## Searching crystals that contain caesium for a given Debye temperature

Here we look for a crystal among 11 crystals that contain caesium with a Debye temperature of 179 K, within 10 K, calculating the Debye temperature with LDA in GPAW candidate by candidate.

Earlier calculations already give the volume per atom for every candidate, as listed here.

| candidate | volume per atom (Å³) |
|---|---|
| CsLi3Br4 (Pm-3m) | 29.64 |
| CsLiSe (P4/nmm) | 26.56 |
| CsRbMgSe2 (P-4m2) | 32.95 |
| CsPbCl3 (cubic perovskite) | 33.42 |
| Cs2NbSbO6 (Fm-3m) | 13.34 |
| CsPbBr3 (cubic perovskite) | 38.23 |
| CsBiS2 (R-3m) | 28.71 |
| Cs2NaBiF6 (Fm-3m) | 17.78 |
| CsSbO3 (cubic perovskite) | 13.58 |
| CsCaCl3 (cubic perovskite) | 28.93 |
| CsPbI3 (cubic perovskite) | 46.07 |

Among crystals that contain caesium, a larger volume per atom has mostly gone with a lower Debye temperature in earlier results. That is a useful guide for picking the next candidate.

1. A first calculation for CsBiS2 yields a Debye temperature of 221 K.
2. That is too high, so the next candidate has a larger volume per atom: CsRbMgSe2, with 32.95 Å³. It gives 171 K.

That matches 179 K within the tolerance, so this crystal is the one sought, found after two runs.